## Finding the biaxial strain in the (110) plane at which ZnSe (zinc blende) reaches a target mean nearest-neighbour distance

The question addressed here is which biaxial strain in the (110) plane brings the mean nearest-neighbour distance of ZnSe (zinc blende) to 2.4482 Å, to within 0.0020 Å, and it is answered by a series of PBE calculations with GPAW 26.7.0. Within the present set of calculations, the setting can take only the values -2.25, -1.5, -0.75 and 0 %, and values in between are not accessible.

The first run, at 0 %, gives 2.4819 Å. As the current result is too high and stretching a crystal usually moves its atoms apart, the search continues on the side this indicates, with -0.75 %. That run gives 2.4706 Å. A straight line through the last two runs reaches the target at about -2.24 %. The nearest available setting is -2.25 %, and there the calculation gives 2.4495 Å. With this value inside the tolerance, the search is complete after three runs.